This search uses PBEsol in VASP 6.6.1 to find out at which biaxial strain in the (010) plane the mean nearest-neighbour distance of Ga2InSbP2 (Imm2) comes to 2.4468 Å, within 0.0005 Å. The available settings are limited to 0, +0.5, +1 and +1.5 %.

First up is +0.5 %, giving 2.4396 Å.

So far the result is too low, and stretching a crystal usually moves its atoms apart. That points to +1.5 %, and the run there gives 2.4466 Å.

That falls within tolerance, which finishes the search in two runs.